# Finding the strain along [110] under uniaxial stress that gives BeO (P4_2/mnm) a chosen maximum zone-centre phonon frequency without LO shift

The question is at which strain along [110] under uniaxial stress the maximum zone-centre phonon frequency without LO shift of BeO (P4_2/mnm) reaches 997.5 cm⁻¹, within 0.5 cm⁻¹. Calculations with HSE06 in the unnamed code are used to answer it. Calculations are available only at -2, -1, 0, +1 and +2 %.

The initial run is made at -2 % and gives 1004.7 cm⁻¹. The first run used an extreme setting, and its value was too high. Only settings on one side therefore remain. The next run uses -1 %. It gives 1002.0 cm⁻¹. The last two runs define a straight line that meets the target at roughly +0.7 %. The setting +1 % lies closest to this. It gives 997.5 cm⁻¹. This result is within the tolerance. No further run is needed.